This section searches 9 crystals that contain calcium for a crystal with a maximum zone-centre phonon frequency without LO shift of 743.52 cm⁻¹, allowing a deviation of 20.00 cm⁻¹. Calculations with r2SCAN+rVV10 in the unnamed plane-wave code are carried out for one candidate after another. From earlier calculations, the bulk modulus is known for every candidate. The values are shown below.

| candidate | structure | bulk modulus (GPa) |
|---|---|---|
| CaPd5Se | P4/mmm | 127 |
| Ca4P2O | I4/mmm | 68 |
| Ca4As2O | I4/mmm | 64 |
| CaBe3O4 | I-42m | 160 |
| SrCaZr2O6 | Cmmm | 162 |
| Ca4Bi2O | I4/mmm | 51 |
| CaZr2PbO6 | Cmmm | 166 |
| Ca4Sb2O | I4/mmm | 55 |
| CaHfAl2O6 | P4/mmm | 224 |

For crystals that contain calcium, earlier results show a general trend: where the bulk modulus is higher, the maximum zone-centre phonon frequency without LO shift is mostly higher. This trend guides the choice. The search begins with CaPd5Se, and the calculation gives 236.37 cm⁻¹. Because the last result is too low, the search moves to a crystal with a higher bulk modulus, namely CaHfAl2O6 (224 GPa). The result is 858.29 cm⁻¹. Because the last result is too high, the search moves to a crystal with a lower bulk modulus, namely SrCaZr2O6 (162 GPa). The result is 774.89 cm⁻¹. This is too high, so the next candidate should have a lower bulk modulus: CaBe3O4, with 160 GPa. It gives 750.85 cm⁻¹. Since this result is within the tolerance of the target value, the search among the candidates is complete.